We now ask which of 8 films with (100) faces that contain nitrogen has a surface energy of 1.8 J/m², within 0.1 J/m², calculating the surface energy for one candidate at a time with LDA in CP2K.

The following table summarises the mean nearest-neighbour distance for all candidates, as obtained in earlier calculations.

```
candidate      crystal structure    film  mean nearest-neighbour distance (Å)
Sc2AlN3(100)                C2/m   9.2 Å                                2.028
Ti4CN(100)                 I-4m2   4.2 Å                                2.039
AlGaInN3(100)               P2_1   9.8 Å                                1.892
ZrTiN(100)                Pmn2_1   7.9 Å                                2.035
Ca2ZnN2(100)              I4/mmm   7.1 Å                                1.969
B3AsN2(100)                 Imm2   5.7 Å                                1.518
GaIn2N3(100)              Cmc2_1  10.4 Å                                1.992
Ti5VN6(100)                 C2/m   6.3 Å                                2.013
```

Within films with (100) faces that contain nitrogen, earlier results show that a higher surface energy is mostly found together with a larger mean nearest-neighbour distance, and we let this guide the choice.

The first candidate is Ti4CN(100), and the calculation gives a surface energy of 2.3 J/m².

As the last result is too high, we pick Ca2ZnN2(100), whose mean nearest-neighbour distance of 1.969 Å is smaller, and find 1.5 J/m².

A straight line through the last two results puts the target at a mean nearest-neighbour distance of about 1.995 Å. Of the crystals left, GaIn2N3(100) comes nearest, with 1.992 Å, and it gives 1.7 J/m².

The search ends with GaIn2N3(100), whose value of 1.7 J/m² meets the target after three runs.